This example shows how to search for the share of C replaced by N that brings the entropy at 298 K of TiC (rock salt) to 12.58 J/(K·mol of atoms), within 0.10 J/(K·mol of atoms). Each run is a PBEsol calculation in Quantum ESPRESSO. You cannot pick any setting you like, though. A run can be carried out at 0, 25, 50, 75 and 100 % only.

A first run at 75 % returns 13.64 J/(K·mol of atoms). The value is too high, but with only one run we do not yet know which direction to take. A second run at 50 % gives 13.10 J/(K·mol of atoms). If we draw a straight line through the last two results, it meets the target at roughly 26 %. We therefore run at 25 %, the closest available setting, and get 12.62 J/(K·mol of atoms). That falls within the tolerance, and the search is complete.